Target mean nearest-neighbour distance of PbTe (rock salt) and the corresponding share of Te replaced by S

At what share of Te replaced by S does PbTe (rock salt) have a mean nearest-neighbour distance of 3.03 Å, within 0.01 Å? This is determined by calculation, using PBEsol in Quantum ESPRESSO. Calculations can only be run at the following settings: 0, 25, 50, 75 and 100 %.

The first run, at 100 %, gives 2.95 Å. Starting from an extreme setting produced a value that is too low, so every remaining candidate lies on the opposite side. Running 75 % next yields 3.03 Å. This meets the target of 3.03 Å within tolerance. The search is complete after two runs.